Calculations with vdW-DF-C09, performed with SIESTA, are used to establish at which share of Sr replaced by Ca the lattice parameter a of Sr2ZnWO6 (P2_1/c) comes to 5.430 Å within 0.010 Å. The settings open to calculation are restricted to 0, 25, 50, 75 and 100 %.

A first calculation is made at 0 %, giving 5.625 Å. The first run was made at the outermost setting available, and the value it gave lies above the target. Only settings on one side therefore remain, and the next run is made at 50 %, which gives 5.517 Å. A straight line through the last two runs reaches the target at about 90 %. The nearest available setting is 100 %, which gives 5.400 Å. The results at 50 % and 100 % bracket the target. A run is therefore made at 75 %, between them, and yields 5.458 Å. The search ends without a setting that satisfies the tolerance. The target of 5.430 Å is enclosed by the results for 75 % and 100 %, two neighbouring settings, and the smaller deviation is found at 75 %, where the value is 5.458 Å. Linear interpolation places the target at about 87 %.